Calculations with HSEsol in VASP are used to find the number of layers that brings the band gap of SnSeS (P3m1) to 1.237 eV, within 0.020 eV. Relaxation of the crystal structures was done first, with PBE+D3(BJ). Calculations are available only at the following settings: 1, 2, 3 and 5 layers.

At 3 layers, the first run yields 1.343 eV. A second run is needed to find the direction, since the value is too high. At 5 layers it gives 1.246 eV. The value falls inside the tolerance around the target, 1.237 eV, and the search ends.